Goal: find the biaxial strain in the (001) plane that brings the density of TiWO5 (Amm2) to 5.80 g/cm³, give or take 0.01 g/cm³. Method: PBEsol, code: VASP. The setup allows runs at -3.6, -2.4, -1.2 and 0 % and at nothing in between.

Our first setting is 0 %. It gives 5.71 g/cm³. The current result is too low. It helps to recall that stretching a crystal usually lowers its density. Following that, we moved to -1.2 %, with a result of 5.80 g/cm³. This is within the tolerance, and the search is complete after two runs.